**BP (wurtzite): reaching a target ionisation energy by varying the thickness of a film with (10-10) faces**

Target: an ionisation energy of 5.46 eV for BP (wurtzite), within 0.03 eV. The thickness of a film with (10-10) faces is varied. Runs use PBE in GPAW 26.7.0. Runs are available only at 5.5, 8.3, 11.1 and 13.8 Å.

The search starts at 13.8 Å. The result is 4.96 eV. The first run used the setting at the end of the range, and its value was too low. Only settings on one side remain. The next run uses 11.1 Å and gives 5.03 eV. Right direction, but not far enough. So the next run is at 8.3 Å. Result: 5.15 eV. The value moved the right way, not far enough. Going on to 5.5 Å gives 5.47 eV. This meets the target of 5.46 eV. No further runs.